Here we want to know what pressure brings the lattice parameter c of ZnCdSn2O4 (Pmm2) to 3.8614 Å, within a tolerance of 0.0300 Å. Each step is a calculation with r2SCAN+D3(BJ) using VASP 6.6.1. Keep in mind that runs can only be done at the following settings: 0, 3, 6 and 9 GPa.

The first calculation, at 0 GPa, gives 4.4559 Å. So far the value is too high. Since pressure usually shortens the lattice parameters, the next setting should lie on the side this points to, so we try 3 GPa. It gives 4.1685 Å. From the last two runs, a linear estimate puts the target at roughly 6.2 GPa. We take 6 GPa, the nearest available setting, and obtain 3.9848 Å. Next, we draw a straight line through the last two points. It meets the target near 8.0 GPa, so we run at 9 GPa, the closest setting, and get 3.8486 Å. Here the search is complete: 9 GPa gives 3.8486 Å, which meets the target. In total, four runs were needed.